The target is a band gap of 1.78 eV with a tolerance of 0.10 eV, among 11 crystals of three elements. Calculations use PBE+D3(BJ) in VASP, one candidate at a time. Before these calculations, the structures were relaxed with PBE.

The candidates and their known mean atomic masses:

```
candidate	structure	mean atomic mass (u)
AlAsO4	P3_221	28
Si7GeC6	Imm2	24
Bi2TeO2	I4/mmm	116
AlAsO4	P3_121	28
Ga3SbAs2	Pm	80
SnSiO4	I4_1/amd	35
InAg5Sn2	Pmm2	111
CsAuI3	I4/mmm	142
Al2InP3	Cmc2_1	44
InAgSn	Cm	114
Al2AsP	P3m1	40
```

In earlier results on crystals of three elements, the band gap was mostly smaller for those with a higher mean atomic mass. This trend guides the choice.

1. The first calculation, for InAgSn, gives a band gap of 0.00 eV.
2. The last result is below the target, so Al2InP3 follows, whose mean atomic mass of 44 u is lower. It yields 1.82 eV.

This crystal is the match, and the search concludes.